Target: a density of 12.178 g/cm³ (tolerance 0.020 g/cm³) for La2Pt3Ru3B4 (P6/mmm), adjusted through the biaxial strain in the (10-10) plane. Method: PBEsol, Quantum ESPRESSO. Calculations are available only at -3, -2, -1 and 0 %.

The initial calculation at -3 % yields 12.536 g/cm³.

The value obtained so far is too high, and stretching a crystal usually lowers its density. The search therefore moved to -1 %, where the result is 12.284 g/cm³.

From a straight line through the previous two runs, the target is expected at about -0.2 %. The next run was therefore made at 0 % and gives 12.171 g/cm³.

With this result inside the tolerance, the search is complete. It required three runs.